This entry records a search among 8 crystals that contain boron for one with a minimum direct gap of 3.5 eV, within 0.1 eV. Candidates are calculated one after another with PBEsol, using Quantum ESPRESSO 7.5.

Each candidate's formation energy is already known from earlier work and is given in the table below.

\begin{tabular}{lr}
\hline
candidate & formation energy (eV/atom) \\
\hline
Al2B3N5 (R3m) & -1.082 \\
Al2BSbAs2 (Imm2) & -0.097 \\
B4As2PN (P-42m) & -0.044 \\
LiBO2 (P2\_1/c) & -2.438 \\
Al3B2As3P2 (R3m) & -0.134 \\
AlGa2BN4 (Pm) & -0.812 \\
AlB2PN2 (I-4m2) & -0.678 \\
AlInB2N4 (P3m1) & -0.483 \\
\hline
\end{tabular}

Earlier results for crystals that contain boron show that those with a higher formation energy mostly have a smaller minimum direct gap, which guides the choice of candidate.

The search starts with Al2BSbAs2, which gives 1.3 eV. The result falls short of the target, so a crystal with a lower formation energy is needed. Al2B3N5, with −1.082 eV/atom, gives 3.5 eV. Al2B3N5 meets the target with 3.5 eV, after two runs.